Searching among crystals that contain tantalum for a wanted Young's modulus

The question here was which of the 10 crystals that contain tantalum reaches a Young's modulus of 134 GPa to within 10 GPa. I used MACE-MPA-0 in MACE and calculated the candidates one after the other. The table below lists the volume per atom of each candidate, taken from earlier calculations.

| candidate | structure | volume per atom (Å³) |
|---|---|---|
| Li2TaVGa2S8 | C2/m | 19.28 |
| Ta3Cu4 | I4/mmm | 14.72 |
| TiTaNb2O8 | Pmmm | 11.90 |
| TaP4 | C2/c | 17.15 |
| TaNb4VN6 | P-6 | 11.16 |
| TaTe4 | P4/mcc | 29.78 |
| TiTaWN3 | Pm | 10.15 |
| TaNbAl2O8 | Immm | 10.66 |
| TaPtSi | half-Heusler | 17.62 |
| Ta2NbC3 | Immm | 11.28 |

My choice was guided by a trend in earlier results for crystals that contain tantalum: those with a larger volume per atom mostly have a lower Young's modulus. For TaNb4VN6, the first candidate, I got a Young's modulus of 226 GPa. To bring the result down, I went to TaP4, which has a larger volume per atom (17.15 Å³). Its result was 136 GPa. This crystal matches the target of 134 GPa within the tolerance, which ended my search.